**Screening crystals with the wurtzite structure for a chosen value of the band gap**

Here the search runs over 13 crystals with the wurtzite structure, seeking a band gap of 1.26 eV within 0.20 eV. We compute one candidate at a time, with SCAN in VASP 6.6.1. The crystal structures had been relaxed beforehand with a different method, PBEsol.

For each candidate the mean atomic mass is known in advance, as shown in the following table.

```
candidate  mean atomic mass (u)
VSe                       64.96
AlAs                      50.95
WN                        98.92
SiGe                      50.36
BP                        20.89
GaP                       50.35
AlN                       20.49
PtSi                     111.58
WC                        97.93
WAs                      129.38
WP                       107.41
BeO                       12.51
AlSb                      74.37
```

Earlier results for crystals with the wurtzite structure show that those with a higher mean atomic mass mostly have a smaller band gap. This guides the choice of the next candidate. We start with WN, whose band gap comes out as 0.00 eV. Since this falls short, we choose a candidate with a lower mean atomic mass, namely AlSb (74.37 u). Its result is 1.26 eV. This is the crystal we were looking for, and the search ends here.